### Matching a wanted Young's modulus within a set of crystals that contain aluminium

Which of 11 crystals that contain aluminium has a Young's modulus of 292.01 GPa, within 7.00 GPa? The Young's modulus is calculated for one candidate at a time with PBEsol in VASP 6.6.1.

For each candidate, the formation energy has already been calculated. These values are as follows.

| candidate | structure | formation energy (eV/atom) |
|---|---|---|
| AlGaO3 | cubic perovskite | -1.663 |
| AlGaCu2Te4 | I-4 | -0.266 |
| Al3Ni2 | P-3m1 | -0.628 |
| AlGaIn2As3P | Cm | -0.277 |
| Ti2Al2RhIrRu2 | I4mm | -0.905 |
| AlNiCu2 | F-43m | -0.282 |
| AlFe3 | Cu3Au type | -0.182 |
| AlGaIn2Se4 | Pm | -0.497 |
| ZnAl2Se4 | I-4 | -0.795 |
| AlSb2P2N | P3m1 | 0.204 |
| AlCuS2 | I-42d | -0.839 |

Earlier results for crystals that contain aluminium show that those with a higher formation energy mostly have a lower Young's modulus. This relation guides the choice of the next candidate.

AlFe3 is calculated first. Its Young's modulus is 150.34 GPa.

The value lies below the target. Moving to a lower formation energy, the next choice is Ti2Al2RhIrRu2 (formation energy: -0.905 eV/atom), with the result 294.00 GPa.

With this result inside the tolerance, the crystal is identified and the search stops.